This section identifies which of 10 films with (11-20) faces reaches an ionisation energy of 6.54 eV to within 0.09 eV. Each candidate is calculated in turn with PBEsol in VASP. Earlier calculations give the band gap for every candidate, as listed in the following table.

```
candidate         crystal structure   film  band gap (eV)
Y2AlInN4(11-20)                P3m1  7.2 Å          1.229
Cd2TeSe(11-20)                  R3m  8.9 Å          1.325
Al2Ga3P4N(11-20)                R3m  3.7 Å          2.262
AlGaO3(11-20)                   R-3  7.3 Å          2.343
ScGaN2(11-20)                   R3m  9.9 Å          1.674
Mg4TeS3(11-20)                 P3m1  6.2 Å          2.615
Ga5As3P2(11-20)                 R3m  5.9 Å          0.205
NaTaO3(11-20)                   R3c  8.2 Å          2.841
AlInSbN(11-20)                 P3m1  3.9 Å          1.487
KBiS2(11-20)                   R-3m  8.2 Å          2.033
```

The choice of candidates follows a trend from earlier results for films with (11-20) faces: a larger band gap mostly comes with a higher ionisation energy.

For Y2AlInN4(11-20), the first candidate, the ionisation energy comes out as 3.83 eV. This is below the target, so a crystal with a larger band gap is next: NaTaO3(11-20), with 2.841 eV. It gives 6.53 eV. This crystal is therefore the one sought, found after two runs.